For Fe2BSb (P2_1), we look for the biaxial strain in the (001) plane that brings the volume per atom to 14.192 Å³, within 0.020 Å³. Each run uses PBE in VASP 6.6.1. The settings we can actually compute are 0, +0.75, +1.5 and +2.25 %, and that is the full list.

Running first at 0 %, we get 13.948 Å³. Right now we are too low. Here the physics helps: stretching a crystal usually gives it more volume. That points us to +1.5 %, which gives 14.146 Å³.

Good direction, too short a step. We go further, to +2.25 %, and get 14.252 Å³. We end up stuck between +1.5 % and +2.25 %. They are neighbours, and 14.192 Å³ lies between their results, yet neither is within the tolerance. +1.5 % comes closest with 14.146 Å³. A straight line between the two puts the target at roughly +1.83 %.